**Which of the crystals of space group Cm has the wanted band gap**

This search runs through 13 crystals of space group Cm, one calculation at a time, until one has a band gap of 3.76 eV, within 0.20 eV. All calculations use PBE in SIESTA 5.4.2.

Each candidate comes with a known mean atomic mass, as listed here.

```
candidate      mean atomic mass (u)
ZrHfSnPb3O9                      77
GaAlN2                           31
Mg3Sn2PbSe3S3                    71
Ta5NbN3                         116
Sc2SiGeO7                        28
AlIn6As5N2                       80
CoNiPt6Si8                       95
Y3ScO6                           41
Na2LiC3N3O3                      15
Al4GaIn2As6P                     63
ZrTa2Co8Ir                       93
YSc4B2N7                         28
Si4Ge3Sn                         56
```

The choice of candidates is guided by what earlier results show for crystals of space group Cm: a higher mean atomic mass usually comes with a smaller band gap.

For ZrTa2Co8Ir, tried first, the band gap is 0.00 eV. This is too low, so the next candidate should have a lower mean atomic mass: Sc2SiGeO7, with 28 u. It gives 4.29 eV. The last result lies above the target, which calls for a higher mean atomic mass. The candidate Y3ScO6, at 41 u, yields 3.79 eV. This result is within the tolerance, and so this crystal is the answer to the search.